### Adjustment of the volume per atom of TiSn3S8 (R-3m) through the strain along [1-100] under uniaxial stress

Runs at different values of the strain along [1-100] under uniaxial stress were performed with r2SCAN in VASP 6.6.1 in order to bring the volume per atom of TiSn3S8 (R-3m) to 22.735 Å³, within 0.020 Å³. Runs can be carried out at -1, 0, +1 and +2 % and at no other settings.

The initial run is performed at 0 % and gives 22.859 Å³. Because stretching a crystal usually gives it more volume, and the current value is too high, the search was moved to −1 %. There, 22.738 Å³ was obtained. The target value, 22.735 Å³, is thus reached within the tolerance, and the search was stopped.